Task: find the biaxial strain in the (0001) plane at which the mean nearest-neighbour distance of Li2NbBiO6 (R3) reaches 2.0341 Å, within 0.0010 Å. Calculations use MACE-MPA-0 in MACE 0.3.16. Results can be obtained only for 0, +1.2, +2.4 and +3.6 %.

We begin at 0 % and get 2.0161 Å. Current result: too low. From physics, stretching a crystal usually moves its atoms apart. So the search moves to +1.2 %. Result: 2.0250 Å.

The last two points, joined by a straight line, hit the target near +2.4 %. Next run: +2.4 %. Result: 2.0340 Å. The target was 2.0341 Å. This result is within the tolerance, so the search stops.